Picking a crystal by maximum zone-centre phonon frequency without LO shift from among crystals that contain aluminium

We have 8 crystals that contain aluminium, and we want the one whose maximum zone-centre phonon frequency without LO shift comes to 329.26 cm⁻¹, give or take 4.00 cm⁻¹. Each candidate gets its own r2SCAN calculation in VASP 6.6.1. Here is the mean nearest-neighbour distance for each candidate, known from earlier calculations:

\begin{tabular}{lr}
\hline
candidate & mean nearest-neighbour distance (Å) \\
\hline
Al3InSb4 (I-42m) & 2.6943 \\
InAlSb2 (P3m1) & 2.7190 \\
Al3SbAs2 (P3m1) & 2.4918 \\
AlW (WC type) & 2.7568 \\
YAl2GaN4 (P3m1) & 1.9454 \\
AlInAsP (Pmm2) & 2.4548 \\
Al2Ir (antifluorite) & 2.5335 \\
HfAlPd (half-Heusler) & 2.6726 \\
\hline
\end{tabular}

Earlier results give a useful rule for crystals that contain aluminium: where the mean nearest-neighbour distance is larger, the maximum zone-centre phonon frequency without LO shift is mostly lower. We let this guide the choice.

Starting with YAl2GaN4, the maximum zone-centre phonon frequency without LO shift is 812.59 cm⁻¹.

The result exceeds the target. The next choice, HfAlPd, has a larger mean nearest-neighbour distance of 2.6726 Å and gives 242.11 cm⁻¹.

From the last two results, a straight line says we need a mean nearest-neighbour distance of roughly 2.5615 Å. Among the remaining crystals, Al2Ir is nearest with 2.5335 Å. Its result is 327.36 cm⁻¹.

This result is close enough to 329.26 cm⁻¹, which makes it the crystal we were after.